This search looks for the biaxial strain in the (001) plane at which PbTiO3 (I4/m) reaches a density of 6.913 g/cm³, within 0.020 g/cm³. I ran the calculations with PBEsol in GPAW 26.7.0. I can only run calculations at the following settings: 0, +0.75, +1.5 and +2.25 %.

Starting point: 0 %, result 6.954 g/cm³.

The last value was too high. Because stretching a crystal usually lowers its density, I chose +0.75 % for the next run, and it gave 6.877 g/cm³. I found no setting that gives 6.913 g/cm³ within the tolerance. The settings 0 % and +0.75 % are adjacent, and their results lie on either side of the target without reaching it. Of the two, +0.75 % comes closest with 6.877 g/cm³. Interpolating linearly, the target would be reached at about +0.40 %.